**Selecting a candidate by effective electron mass from crystals that contain aluminium**

To find which of 12 crystals that contain aluminium reaches an effective electron mass of 0.173 mₑ (within 0.020 mₑ), candidates were run one by one with PBE in GPAW 26.7.0.

Earlier calculations give the minimum direct gap for every candidate, as listed below.

| candidate | structure | minimum direct gap (eV) |
|---|---|---|
| Al2Ga2InAs5 | Imm2 | 0.451 |
| AlGaInN3 | P3m1 | 0.697 |
| SrHfAl2O6 | P4/mmm | 2.748 |
| AlBN2 | R3m | 3.971 |
| AlGaInP3 | Cm | 1.504 |
| Cs2Al2SO3 | R-3m | 3.542 |
| AlGaS3 | C2/m | 1.309 |
| NaAlAsI | Fmmm | 1.356 |
| LaAl2BiO6 | P-3m1 | 2.506 |
| Al2CuAgO4 | P-6m2 | 1.831 |
| AlGa5As4P2 | R3 | 0.678 |
| Al3BiSb2 | I-4m2 | 0.681 |

Among crystals that contain aluminium, a larger minimum direct gap has mostly gone with a larger effective electron mass in earlier results, and the search uses this as a guide. A first calculation for Al2CuAgO4 returns 0.649 mₑ. With the result too high, the search moves to Al2Ga2InAs5, whose minimum direct gap is 0.451 eV, a smaller value. It yields 0.038 mₑ. A straight line through the last two results puts the target at a minimum direct gap of about 0.756 eV. Of the remaining candidates, AlGaInN3 comes nearest (0.697 eV), and it gives 0.117 mₑ. Next, AlGaS3, picked for its larger minimum direct gap of 1.309 eV because the last value was too low. It returns 0.170 mₑ. This is the crystal the search was looking for, so it ends here.